Screening crystals of space group Cmmm by longitudinal speed of sound

Among 10 crystals of space group Cmmm, we look for a longitudinal speed of sound of 4.91 km/s within 0.09 km/s, running CHGNet 0.3.0 calculations in the chgnet package for one candidate at a time.

The candidates and their mean nearest-neighbour distances, known from earlier calculations, appear in the table.

```
candidate  mean nearest-neighbour distance (Å)
CoNiF4                                   2.028
TaSO                                     2.186
MgCoF4                                   2.022
HfTi2NbO8                                2.013
Re2MoO9                                  1.898
VGaO4                                    1.903
NbGaSe2O2                                2.243
HfTi2TaO8                                2.008
Y3InN4                                   2.431
MoTe2O9                                  1.929
```

Earlier results for crystals of space group Cmmm show that those with a larger mean nearest-neighbour distance mostly have a lower longitudinal speed of sound, and this guides the choice.

First we calculate VGaO4 and obtain 6.95 km/s.

The last value lies above the target, so the next candidate needs a larger mean nearest-neighbour distance. We choose NbGaSe2O2 (2.243 Å), which gives 4.49 km/s.

A linear estimate from the last two results suggests a mean nearest-neighbour distance of roughly 2.185 Å. The closest remaining candidate is TaSO, with 2.186 Å, whose calculation yielded 4.94 km/s.

This crystal is the one the search looks for, so it ends here.